One at a time, 9 crystals that contain aluminium are examined with PBEsol in VASP to find a crystal whose minimum direct gap comes to 1.3 eV, within 0.1 eV. Earlier calculations provide the formation energy of each candidate, as listed below.

```json
[
  {"candidate": "AlGa2BiO6", "structure": "Cm", "formation energy (eV/atom)": -1.9549},
  {"candidate": "TaAlC2", "structure": "P6_3mc", "formation energy (eV/atom)": 0.0296},
  {"candidate": "GaAl3As4", "structure": "Cm", "formation energy (eV/atom)": -0.4021},
  {"candidate": "ScAlN2", "structure": "P2/m", "formation energy (eV/atom)": -1.6435},
  {"candidate": "Al3GaSe6", "structure": "Cm", "formation energy (eV/atom)": -0.7178},
  {"candidate": "Al4GaSbAs4", "structure": "R3m", "formation energy (eV/atom)": -0.3427},
  {"candidate": "LaAlGa2O6", "structure": "R3", "formation energy (eV/atom)": -2.5688},
  {"candidate": "Y2Al2In3N7", "structure": "R3m", "formation energy (eV/atom)": -0.7205},
  {"candidate": "Al2Ga3N5", "structure": "R3m", "formation energy (eV/atom)": -0.9667}
]
```

The choice of candidates is guided by a trend seen in earlier results for crystals that contain aluminium, in which a higher formation energy is mostly accompanied by a smaller minimum direct gap.

The first candidate is AlGa2BiO6, whose minimum direct gap comes out as 2.5 eV. Since the value is too high, the next candidate should have a higher formation energy. Y2Al2In3N7, with −0.7205 eV/atom, gives 1.6 eV. A linear estimate from the last two results gives a formation energy of about −0.3090 eV/atom. Al4GaSbAs4 is nearest among those left. Its formation energy is −0.3427 eV/atom, and it gives 0.6 eV. The target should lie near a formation energy of −0.6072 eV/atom, by a straight line through the last two results. Al3GaSe6 has −0.7178 eV/atom, the nearest value left. The calculation gives 1.2 eV. The search is complete: Al3GaSe6 gives 1.2 eV, close enough to 1.3 eV. In total, four runs were needed.